## SrTe (rock salt): setting the band gap by biaxial strain in the (111) plane

Sought here is the biaxial strain in the (111) plane that gives SrTe (rock salt) a band gap of 1.579 eV within 0.006 eV. The values come from PBEsol in GPAW 26.7.0. Sampling is restricted to 0, +1.2, +2.4 and +3.6 %, with nothing in between.

A first calculation at +3.6 % returns 1.453 eV. A first run at the outermost setting fell short, giving a value that was too low. Settings on the opposite side are all that remain. At +2.4 %, the result is 1.498 eV. By a linear estimate, the target lies at about +0.2 %. Running at the nearest setting, 0 %, yields 1.583 eV. The target of 1.579 eV is met within the tolerance, and the search is complete after three runs.